### Which pressure gives ZnCuSn2O4 (P4mm) the wanted lattice parameter a

Goal: a lattice parameter a of 3.796 Å for ZnCuSn2O4 (P4mm), within 0.001 Å, by choice of pressure. The runs are done with r2SCAN+D3(BJ) in VASP 6.6.1. The choice of settings is limited to 0, 0.5, 1, 1.5 and 2 GPa.

The search begins at 0 GPa, with a result of 3.813 Å. It is known that pressure usually shortens the lattice parameters. The value so far is too high, so the next run uses 1 GPa, with a result of 3.801 Å. A straight line through the last two points hits the target at about 1.42 GPa. At 1.5 GPa, the closest available, we obtain 3.796 Å. The result lies within the tolerance, and the target of 3.796 Å is met after three runs.